A worked search: Grüneisen parameter across crystals that contain nickel

Among 11 crystals that contain nickel, we look for a Grüneisen parameter of 1.86. Anything within 0.01 will do. The Grüneisen parameter comes from r2SCAN calculations in VASP 6.6.1, done for one candidate after another.

Earlier calculations give the formation energy of each candidate. They are listed below.

| candidate | structure | formation energy (eV/atom) |
|---|---|---|
| NiPt3Si8 | Pm-3m | -0.3872 |
| ZrNiSi | Pnma | -0.9417 |
| AlNi | CsCl type | -0.6985 |
| Ni2SiGe3 | Pn-3m | -0.1526 |
| NiGe2 | fluorite | -0.1205 |
| Ni3PtSi8 | Pm-3m | -0.3448 |
| Al2InNi3 | P-3m1 | -0.4484 |
| InNiSn | half-Heusler | -0.2070 |
| Ni4Si5Ge3 | P-43m | -0.2285 |
| K2NiCl4 | P4/mmm | -1.6166 |
| InNiSb | half-Heusler | -0.1913 |

For crystals that contain nickel, past results show a trend. When the formation energy is higher, the Grüneisen parameter is mostly larger as well. We let this guide the search.

Our first calculation is for NiGe2. It gives 1.92. Above the target, so the next candidate should have a lower formation energy. InNiSn, at -0.2070 eV/atom, gives 1.97. With InNiSn, we got further from the target, not closer. The rule of thumb failed here. Other factors matter besides the formation energy. The search continues. Since the value exceeds the target, the next candidate should have a lower formation energy. This is Al2InNi3, at -0.4484 eV/atom, which yields 1.95. A linear estimate from the last two results points to a formation energy near -1.5347 eV/atom. The closest remaining candidate is K2NiCl4, with -1.6166 eV/atom. Its result is 1.22. Draw a straight line through the last two results. It puts the target at a formation energy of about -0.5924 eV/atom. Of the candidates left, AlNi comes nearest, at -0.6985 eV/atom. It gives 1.85. So this is the crystal that matches the target of 1.86. The search ends.